# Selecting from crystals that contain aluminium by Young's modulus

The aim is to find, among 14 crystals that contain aluminium, one with a Young's modulus of 260 GPa (tolerance 10 GPa). Each candidate is calculated in turn with PBE in VASP.

From earlier calculations, the candidates have the following formation energies:

| candidate | formation energy (eV/atom) |
|---|---|
| TaAl (Cmmm) | -0.2285 |
| Al3NiCu2 (P-3m1) | -0.3550 |
| TiAl2Ag (Heusler) | -0.0744 |
| ZnAlGaSe4 (I-4) | -0.7370 |
| Al2GaP3 (Imm2) | -0.5592 |
| Al2CoCu (Heusler) | -0.3726 |
| Al5GaAs4P2 (Cm) | -0.5044 |
| TiAl2 (I4/mmm) | -0.2533 |
| Sc3AlN4 (P4/mmm) | -1.6495 |
| Y2ScAlN4 (R3m) | -1.4916 |
| Al2GaInSb4 (Pmm2) | -0.1447 |
| YSc2AlN4 (R3m) | -1.5747 |
| Al2GaB2N5 (R3m) | -0.7910 |
| Al5GaN6 (R3) | -1.2521 |

Earlier results for crystals that contain aluminium show that those with a higher formation energy mostly have a lower Young's modulus, which guides the choice.

For Al3NiCu2, the first candidate, the result is 136 GPa.

Below the target, hence Al2GaB2N5 next, whose formation energy of -0.7910 eV/atom is lower. Result: 267 GPa.

This lies close enough to the target of 260 GPa, which makes this crystal the answer.